Which of 14 films with (010) faces that contain sulfur comes to an electron affinity of 1.8 eV, within 0.1 eV, was determined through successive PBEsol calculations in Quantum ESPRESSO 7.5, one candidate per run.

For each candidate, the band gap had already been calculated. These values are as follows.

\begin{tabular}{lrrr}
\hline
candidate & crystal structure & film & band gap (eV) \\
\hline
KHS(010) & P2\_1/m & 9.7 Å & 3.151 \\
Pb4Te2SeS(010) & C2/m & 11.0 Å & 0.172 \\
MgCd3Se2S2(010) & Cm & 6.3 Å & 1.879 \\
Cd3SeS2(010) & Imm2 & 12.6 Å & 1.211 \\
AgPS3(010) & C2/m & 6.7 Å & 1.821 \\
Cs2HfS3(010) & P2\_1/m & 7.7 Å & 2.544 \\
ZrTiS4(010) & P2\_1/m & 3.7 Å & 1.366 \\
HfSnS4(010) & Pc & 18.9 Å & 0.505 \\
Zn5TeSeS3(010) & Imm2 & 3.9 Å & 1.813 \\
Zn5TeSe3S(010) & Imm2 & 4.0 Å & 1.948 \\
Si2P2S(010) & Cmc2\_1 & 12.5 Å & 1.214 \\
Ca2ZrSnS6(010) & P2\_1/c & 3.5 Å & 0.968 \\
ZnCd3Se3S(010) & Cm & 6.2 Å & 1.884 \\
BiSbTe2S(010) & Pm & 14.7 Å & 0.493 \\
\hline
\end{tabular}

Among films with (010) faces that contain sulfur, a larger band gap has in earlier results mostly gone with a smaller electron affinity, which served as a guide in choosing the next candidate.

The initial candidate, MgCd3Se2S2(010), has a calculated electron affinity of 4.0 eV. This is too high, so a crystal with a larger band gap is taken next: Cs2HfS3(010), with a band gap of 2.544 eV. It gives 1.8 eV. Cs2HfS3(010) meets the target with 1.8 eV, after two runs.